The task: find the biaxial strain in the (110) plane at which TiNiSi2 (P4/mmm) has a volume per atom of 12.305 Å³, to within 0.020 Å³. We compute with PBEsol in VASP. Only -1.5, -0.75, 0, +0.75 and +1.5 % are available as settings for the runs.

We begin with 0 %. The result is 12.431 Å³. The current result is too high. We use the fact that stretching a crystal usually gives it more volume and choose −1.5 % as the next setting. This run gives 12.208 Å³. The linear estimate from the last two runs points to about −0.85 %. We run at −0.75 %, the closest available setting, and obtain 12.317 Å³. This matches the target 12.305 Å³ within the tolerance, so no further run is needed. The search uses three runs.